Searching over the biaxial strain in the (100) plane for a wanted volume per atom of Ta2NbMoC4 (C2/m)

This search concerns Ta2NbMoC4 (C2/m). We want its volume per atom to come to 10.867 Å³, within 0.020 Å³, by choosing the biaxial strain in the (100) plane. Each setting is calculated with PBEsol in GPAW. Only a fixed set of settings is available. These are -1.5, -0.75, 0, +0.75 and +1.5 %.

The first run is at 0 %. It gives 10.767 Å³. So far the result is too low. Since stretching a crystal usually gives it more volume, we move to +1.5 %. The result is 10.963 Å³. The last two runs give a linear estimate of about +0.77 %. The nearest available setting is +0.75 %. There we get 10.864 Å³. This value is close enough to the target. No further runs are needed.